Target: a minimum direct gap of 2.784 eV ± 0.020 eV for InAgO2 (R-3m). Setting varied: pressure. Method: HSE06@PBE in GPAW. Lattice parameters and atomic positions were fixed at the values from a PBEsol relaxation. Runs are available only at 0, 5, 10 and 20 GPa.

The first run, at 0 GPa, gives 2.528 eV. The first result, obtained at the outermost setting, is under the target. All remaining settings therefore lie in one direction, and the next run, with 5 GPa, gives 2.664 eV. A linear estimate from the last two runs puts the target near 9.4 GPa. The closest setting available is 10 GPa, and it yields 2.772 eV. The value falls inside the tolerance, and the search ends here.